**Screening crystals that contain lead by maximum lasting d-shell moment**

Which of 15 crystals that contain lead has a maximum lasting d-shell moment of 1.81 μB, within 0.10 μB? We calculated the maximum lasting d-shell moment for one candidate at a time with PBEsol+DMFT in w2dynamics. Before the calculations, the structures were relaxed using PBEsol. The DMFT results are for the paramagnetic state at 600 K. The table gives the maximum instantaneous d-shell moment of each candidate, taken from earlier calculations.

| candidate | structure | max. instantaneous moment of a d shell (μB) |
|---|---|---|
| Sc2CoPb | P4/mmm | 1.441 |
| FeGePb | Ima2 | 2.111 |
| CoPb | P6/mmm | 1.419 |
| Sr2FePbO6 | I4/m | 3.709 |
| FeSiPb | Ima2 | 1.951 |
| Fe3GePb2 | P-6m2 | 2.124 |
| FeSnPb | Ima2 | 2.199 |
| MnPbAsF | P4/nmm | 4.408 |
| MnCo2Pb | Heusler | 3.738 |
| InFePb | Ima2 | 2.333 |
| Mn3Ge2Pb | P6/mmm | 2.615 |
| MoPbO3 | cubic perovskite | 1.773 |
| TiMnCo4Pb2 | P4/nmm | 3.769 |
| Fe3Ge2Pb | P6/mmm | 1.919 |
| Ba2FePbO6 | Fm-3m | 3.687 |

Going by earlier results for crystals that contain lead, candidates with a larger maximum instantaneous d-shell moment should mostly have a larger maximum lasting d-shell moment, so the choice is made on that basis. The first candidate is MoPbO3, with a maximum lasting d-shell moment of 0.57 μB. Below the target, hence a larger maximum instantaneous d-shell moment: Mn3Ge2Pb, with 2.615 μB, gives 1.96 μB. The last two results, taken on a straight line, point to a maximum instantaneous d-shell moment near 2.524 μB. Next is InFePb, closest at 2.333 μB. It gives 1.84 μB. That identifies the crystal sought, and no further candidates are needed.